# Screening of crystals that contain tin by minimum direct gap

Calculations with PBE0 in PySCF were made, one candidate at a time, to find which of 11 crystals that contain tin had a minimum direct gap of 3.19 eV within 0.05 eV. The structures used here came from an earlier relaxation with PBE+D3(BJ). Each candidate's mean atomic mass, known beforehand, is given in the table below.

```
candidate  structure  mean atomic mass (u)
SnS2       CdI2 type                 60.94
ZrSnSeS3        P3m1                 64.18
SnSe2      CdI2 type                 92.22
HfSnSe2S2       P3m1                 86.54
TiSnN2Cl2       Pmm2                 44.25
HfSnS4          P3m1                 70.91
SnS2           I-42d                 60.94
HfSnS4         P-3m1                 70.91
PtSnS4          P3m1                 73.67
SnPbP2           R3m                 96.96
SnS2          P6_3mc                 60.94
```

Among crystals that contain tin, earlier results had shown that the minimum direct gap was mostly smaller where the mean atomic mass was higher. The candidates were picked with this in mind.

The search began with SnPbP2, which gave 1.88 eV. The result was too low. Next came SnS2 (CdI2 type), with a lower mean atomic mass of 60.94 u, which gave 3.17 eV. This one fell within the tolerance and was taken as the result of the search for 3.19 eV.